We are looking for an elastic constant C44 of 43.0 GPa, within 1.0 GPa, among 10 crystals of space group P6_3/mmc. The elastic constant C44 is calculated for one crystal at a time, with PBE in VASP 6.6.1. For each candidate, the formation energy is known from earlier calculations and is shown in the table.

| candidate | formation energy (eV/atom) |
|---|---|
| SrGa2P2 | -0.666 |
| RbLiS | -1.146 |
| KLiS | -1.184 |
| Mg2In2O5 | -1.994 |
| AlInO3 | -2.269 |
| NaBeAs | -0.395 |
| Zn2In2O5 | -1.439 |
| CsHgSb | -0.392 |
| BaLiPdH3 | -0.441 |
| InCuSe2 | -0.281 |

Among crystals of space group P6_3/mmc, a higher formation energy has mostly gone with a lower elastic constant C44 in earlier results, which tells us where to look. We start with AlInO3, which gives 110.8 GPa. Since the result exceeds the target, the next candidate has a higher formation energy. This is SrGa2P2 (-0.666 eV/atom), which gives 43.7 GPa. This crystal fits the target, and the search is done.